At what strain along [100] under uniaxial stress does Ti4Si3Ge (P2/m) reach a density of 5.002 g/cm³, within 0.005 g/cm³? To find out, I run calculations with PET-OMAD-S in UPET 0.3.1. For reference, the settings that can be run are 0, +1.5, +3 and +4.5 %. Values in between cannot be computed directly.

I start at +4.5 %, which gives 4.899 g/cm³.

So far the result is too low. It is known that stretching a crystal usually lowers its density. That points to +1.5 % as the next setting, and it gives 4.967 g/cm³.

Linearly, the last two runs point to about 0.0 %. The run at 0 %, as close as the settings allow, gives 4.999 g/cm³.

With this result inside the tolerance, the search is complete after three runs.